# Searching crystals of the CsCl type that contain nickel for a target maximum zone-centre phonon frequency without LO shift

The question is which of 8 crystals of the CsCl type that contain nickel has a maximum zone-centre phonon frequency without LO shift of 265.7 cm⁻¹, within 2.0 cm⁻¹. We calculate the maximum zone-centre phonon frequency without LO shift for one candidate at a time, with EAM in LAMMPS.

We already know the mean atomic mass of all candidates, as listed here.

```json
[
  {"candidate": "AlNi", "mean atomic mass (u)": 43},
  {"candidate": "NiCu", "mean atomic mass (u)": 61},
  {"candidate": "NiPt", "mean atomic mass (u)": 127},
  {"candidate": "NiPd", "mean atomic mass (u)": 83},
  {"candidate": "NiMo", "mean atomic mass (u)": 77},
  {"candidate": "TiNi", "mean atomic mass (u)": 53},
  {"candidate": "FeNi", "mean atomic mass (u)": 57},
  {"candidate": "CoNi", "mean atomic mass (u)": 59}
]
```

For crystals of the CsCl type that contain nickel, earlier results indicate that the maximum zone-centre phonon frequency without LO shift is mostly lower when the mean atomic mass is higher. The next candidate is chosen with this in mind.

The first calculation, for AlNi, gives 322.6 cm⁻¹.

We are above the target and go to a higher mean atomic mass: the calculation for NiPd, with a mean atomic mass of 83 u, yields 217.6 cm⁻¹.

Linear estimate from the last two points: a mean atomic mass of about 65 u. The closest remaining candidate is NiCu, at 61 u, and it yields 236.0 cm⁻¹.

The value falls short of the target. A candidate with a lower mean atomic mass is FeNi (57 u), and its result is 264.8 cm⁻¹.

Hence this crystal is the one we set out to find, and the search ends.